Finding a crystal with a target minimum direct gap among crystals that contain caesium

Among 12 crystals that contain caesium, we look for one whose minimum direct gap comes to 0.7 eV, with a tolerance of 0.1 eV. We compute the minimum direct gap candidate by candidate, using PBEsol in VASP 6.6.1.

Earlier calculations supply the formation energy for all candidates, and I list them here.

```
candidate,structure,formation energy (eV/atom)
Cs2HgF4,I4/mmm,-2.219
Cs3I2Br,P4/mmm,-1.762
Cs2Tl2Br3Cl3,Fmm2,-1.296
CsMg4AsN2,P4/mmm,-0.453
CsKPb2Cl6,P4/mmm,-1.485
CsCaI3,Pnma,-1.807
CsAuO,Cmcm,-0.845
CsCuCl3,C222_1,-1.201
CsCuSe2,Cmcm,-0.533
CsNbO3,P4mm,-2.562
CsPbBr3,Pnma,-1.429
Cs2GaAgCl6,Fm-3m,-1.415
```

For crystals that contain caesium, earlier results link a higher formation energy to a smaller minimum direct gap in most cases, and this guides the choice. The search opens with Cs2HgF4, which gives 3.4 eV. To bring the result down, we look for a crystal with a higher formation energy. CsAuO, at -0.845 eV/atom, gives 1.6 eV. Because the result is too high, we move to a higher formation energy and choose CsMg4AsN2 (-0.453 eV/atom). Its result is 0.3 eV. We fit a straight line to the last two results and obtain a formation energy of about -0.574 eV/atom for the target. The closest remaining candidate, CsCuSe2 with -0.533 eV/atom, gives 0.8 eV. That is close enough to 0.7 eV, and the search ends with this crystal.